Finding, among crystals of space group C2/m that contain nitrogen, a crystal that meets a required Young's modulus

The question here is which of 11 crystals of space group C2/m that contain nitrogen has a Young's modulus of 243.7 GPa, within 6.0 GPa. The Young's modulus is calculated with SevenNet-0 in SevenNet, for one candidate at a time.

The volume per atom of each candidate is already known from earlier calculations and is listed in the following table.

```
candidate      volume per atom (Å³)
Zr3Ti2NbN6                     11.3
Mg2TaN3                        10.7
YSc4InN6                       12.3
Ti6AlN7                         9.5
Y2Sc4Al3InN10                  11.5
HfTi6N7                         9.9
ScInN2                         12.3
HfW3Mo2N6                      10.4
HfNb5N6                        11.1
Hf4CN3                         11.9
Al4GaN5                         8.5
```

Earlier results for crystals of space group C2/m that contain nitrogen show that those with a larger volume per atom mostly have a lower Young's modulus. This guides the choice among the candidates. We begin with Hf4CN3, for which the calculation gives 286.0 GPa. Being too high, this points towards a larger volume per atom. The candidate YSc4InN6, with a volume per atom of 12.3 Å³, gives 242.1 GPa. This is the crystal that was sought, and the search ends here.